We screened 9 crystals of four elements for a band gap of 0.206 eV, within 0.040 eV, by calculating one candidate at a time with PBE+D3(BJ) in CP2K 2026.2. Prior calculations supplied the formation energy for the candidates, which is tabulated as follows.

| candidate | formation energy (eV/atom) |
|---|---|
| RbNaSn2I6 (P4/mmm) | −1.029 |
| Cs2Pb2I3Cl3 (P-4m2) | −1.441 |
| KLuSn2O6 (P4/mmm) | −1.897 |
| AlGaIn2P4 (R3m) | −0.349 |
| InBi2SbS6 (Cm) | −0.427 |
| Ga4TeSe2S (P2/m) | −0.556 |
| Al2In2Sb3As (Cmm2) | −0.092 |
| ZnPbAsI (Pmm2) | −0.164 |
| GaSb2AsP2 (P3m1) | 0.174 |

Previous results on crystals of four elements showed the formation energy and the band gap mostly moving in opposite directions, those with a higher formation energy having a smaller band gap. This guided the search.

1. We began with Cs2Pb2I3Cl3, which gave 1.733 eV.
2. The value lay above the target, and the search moved to a higher formation energy. The candidate GaSb2AsP2, with a formation energy of 0.174 eV/atom, gave 0.000 eV.
3. Drawing a straight line through the last two results gave an estimated formation energy of about −0.018 eV/atom. The closest remaining candidate was Al2In2Sb3As, with −0.092 eV/atom, which gave 0.228 eV.

This crystal was accordingly the one sought, and no further candidates were examined after three runs.